### Screening crystals that contain iodine for a target formation energy

The task is to identify, among 12 crystals that contain iodine, a crystal whose formation energy equals -0.667 eV/atom within 0.070 eV/atom. Calculations are performed with PBE in the unnamed code for one candidate at a time.

The starting point is the volume per atom of the candidates, taken from earlier calculations and given in the following table.

```
candidate,volume per atom (Å³)
ZnNiIN (R3m),17.781
LaTaP2I2 (R-3m),25.997
Cs2Cd2I3Cl3 (P-4m2),37.381
Ba2CuI2Cl4 (I4/mmm),34.968
SrHgPI (Pmm2),35.633
Cs2ZrI2F4 (P4/mmm),29.263
Pr2Co2I (P6_3/mmc),24.560
CsRbHgPdI6 (I-4m2),44.172
Sc2Ni2I3N3 (P-6m2),19.210
Cs2HgPdI3Cl3 (Fmm2),39.312
Na3AuI4 (R-3m),33.013
Na2CaIN (P4/mmm),23.321
```

The choice of candidate follows a trend seen in earlier results for crystals that contain iodine: where the volume per atom is larger, the formation energy is mostly lower.

As the first candidate we take ZnNiIN. Its formation energy comes out at 0.454 eV/atom.

This is too high, so the next candidate should have a larger volume per atom. We choose Cs2ZrI2F4, whose volume per atom is 29.263 Å³, and obtain -2.334 eV/atom.

From the last two results on a straight line, the target lies at about 22.398 Å³ in volume per atom. The run on Na2CaIN (23.321 Å³) gives -0.615 eV/atom.

This crystal thus meets the target within the tolerance, which concludes the search after three runs.